### Search over pressure for a target lattice parameter b of HgMo4Pb (C2/m)

The task is to find the pressure at which HgMo4Pb (C2/m) has a lattice parameter b of 3.3050 Å, within 0.0020 Å. The calculations use PBEsol in GPAW. The available settings are limited to 0, 3, 6 and 12 GPa.

At 0 GPa, the first calculation gives 3.3174 Å.

So far the value is too high. It is known that pressure usually shortens the lattice parameters. This points to 6 GPa as the next setting. The result is 3.2950 Å.

A linear estimate from the last two runs puts the target at about 3.3 GPa. The closest setting on offer is 3 GPa. It gives 3.3062 Å.

This is within the tolerance of the target. The search ends with three runs in total.